Finding the thickness of a film with (110) faces that gives MgSiN2 (I-42d) a chosen electron affinity

The question is which thickness of a film with (110) faces brings the electron affinity of MgSiN2 (I-42d) to 2.390 eV, within 0.020 eV. Runs with HSE06@PBE in GPAW 26.7.0 are used to find it. Each crystal structure had first been relaxed using PBE. The search is restricted to 4.9, 6.5, 8.2 and 9.8 Å, since runs are possible at these settings alone.

Starting at 8.2 Å, the calculation returns 2.481 eV. The result lies above the target. To find the direction, a second run follows at 4.9 Å, giving 2.728 eV. This step went in the wrong direction. A run at 9.8 Å, on the other side, yields 2.392 eV. This value is within the tolerance. The search ends after three runs.

For reference, the following table gathers the runs in their original order.

| thickness (Å) | electron affinity (eV) |
|---|---|
| 8.2 | 2.481 |
| 4.9 | 2.728 |
| 9.8 | 2.392 |